Dependence of the maximum atomic spin moment of HfTiN2 (P-6m2) on biaxial strain in the (10-10) plane

For HfTiN2 (P-6m2), the biaxial strain in the (10-10) plane is varied until the maximum atomic spin moment is within 0.01 μB of 0.34 μB. All runs use PBEsol in VASP 6.6.1. No runs are provided outside the set -3, -2, -1 and 0 %.

Starting value: 0.37 μB at -1 %. Since the result exceeds the target and one run cannot show the trend, 0 % is tried next. Result: 0.40 μB.

A linear estimate based on the last two runs gives -2.0 %. The closest available setting is -2 %. It yields 0.33 μB. The result matches 0.34 μB within the tolerance. The search ends after three runs.